Which of 13 crystals of space group P4mm has a shear modulus of 63.75 GPa, within 1.00 GPa? The shear modulus is calculated for one candidate at a time, with EAM in LAMMPS.

Below is the volume per atom of each candidate, taken from earlier calculations.

```
candidate    volume per atom (Å³)
FeCo2Ni4Pt                 11.284
Au5Pd3                     16.133
Co3Cu3Pt2                  11.854
Ti7Al4Cu3                  16.216
CoNiPd2Pt2                 13.528
CoCu2Pt                    12.137
Fe2Co2Ni3Pt                11.402
Ti4CoNiCu2                 14.530
Ni3Pd2Pt3                  13.404
FeCoNiPt                   11.847
Fe2Co3Pt3                  12.380
FeNi4Pd2Pt                 12.339
Co3Ni3Cu2                  11.202
```

The choice is guided by earlier results. In crystals of space group P4mm, a larger volume per atom mostly comes with a lower shear modulus.

First up: Co3Ni3Cu2, with a shear modulus of 72.21 GPa. Above target, so the search turns to a larger volume per atom. FeNi4Pd2Pt has 12.339 Å³ and gives 56.88 GPa. Linear estimate: volume per atom near 11.829 Å³. Of the remaining crystals, FeCoNiPt is closest (11.847 Å³). The calculation gives 46.96 GPa. For FeCoNiPt, the value went the wrong way. So volume per atom alone does not decide the result. We continue. Since the value is too low, we choose FeCo2Ni4Pt, which has a smaller volume per atom of 11.284 Å³. The calculation yields 64.23 GPa. Close enough. This is the crystal with a result near 63.75 GPa, and no more candidates are needed.